Question: which of 11 crystals of space group P4/nmm has a density of 6.8 g/cm³, within 0.3 g/cm³? The density is calculated for one candidate at a time, with PBEsol in VASP.

For each candidate the table gives the mean atomic mass, which is known beforehand.

| candidate | mean atomic mass (u) |
|---|---|
| YCuAs2 | 75.57 |
| YInPt2P | 124.97 |
| LiAgSb2 | 89.58 |
| LiPrSO | 48.98 |
| KNaTe | 63.23 |
| GdAuSb2 | 149.44 |
| HfGeS | 94.39 |
| Mn2AlCo4Ge | 55.65 |
| MgGaN | 36.01 |
| LaSBr | 83.62 |
| Li2Sb | 45.21 |

Earlier results for crystals of space group P4/nmm show that those with a higher mean atomic mass mostly have a higher density. This guides the choice. Starting with Li2Sb, the density comes out at 3.9 g/cm³. The result is below target. Next comes LaSBr, whose mean atomic mass is higher at 83.62 u, and it gives 5.6 g/cm³. To bring the value up, HfGeS is chosen (mean atomic mass 94.39 u, higher). Result: 9.3 g/cm³. By a straight-line estimate the target lies at a mean atomic mass of about 87.11 u. Next is LiAgSb2 (89.58 u), the closest left: 7.0 g/cm³. That matches. Search done after four runs.